Crystals of three elements: search by minimum direct gap

We search 14 crystals of three elements for one with a minimum direct gap of 0.826 eV, within 0.200 eV, and calculate each candidate in turn with revPBE in GPAW. A relaxation with r2SCAN provides the crystal structures for these calculations.

We start from the mean atomic mass, already known for all candidates:

| candidate | mean atomic mass (u) |
|---|---|
| Si3SnO8 (Fmm2) | 27.6 |
| WGeO4 (P2_13) | 53.4 |
| Si7PbC8 (P3m1) | 31.2 |
| Lu3AsSe3 (R3m) | 119.5 |
| ZrHf3O8 (P-4m2) | 62.9 |
| MgCO3 (R-3c) | 16.9 |
| KYS2 (R-3m) | 48.0 |
| SnPb3Te4 (P4/mmm) | 156.3 |
| CaCO3 (R-3c) | 20.0 |
| CaCN2 (R-3m) | 20.0 |
| SiGeO4 (Fmmm) | 27.5 |
| BaSiF6 (P2/m) | 34.9 |
| HfTi3O8 (Pmmm) | 37.5 |
| Si3SnO8 (C2/m) | 27.6 |

Among crystals of three elements, a higher mean atomic mass mostly goes with a smaller minimum direct gap, according to earlier results. This guides which candidate we try. Our first calculation, for SnPb3Te4, yields 0.486 eV. This is too low, so we move to a crystal with a lower mean atomic mass: Lu3AsSe3, with 119.5 u. It gives 1.024 eV. This is the crystal we look for, and no further candidates are needed.